At what biaxial strain in the (001) plane does the strain normal to the plane of HfTiSi2 (P2_1/m) reach 0.767 %, within 0.100 %? This is determined by calculations with PBEsol in VASP. Runs may be made at -1.6, -0.8, +0.8 and +1.6 %. No other settings are possible.

A first run is made at −1.6 %. It gives 1.465 %. As a crystal that is stretched in a plane usually gets thinner across it, and the present result is too high, the setting +0.8 % lies on the appropriate side. Its run gives −0.672 %. From a straight line through the last two points, about −0.82 % is expected to meet the target. The nearest setting is −0.8 %, and it gives 0.709 %. This agrees with the target of 0.767 % within the tolerance. The search stops.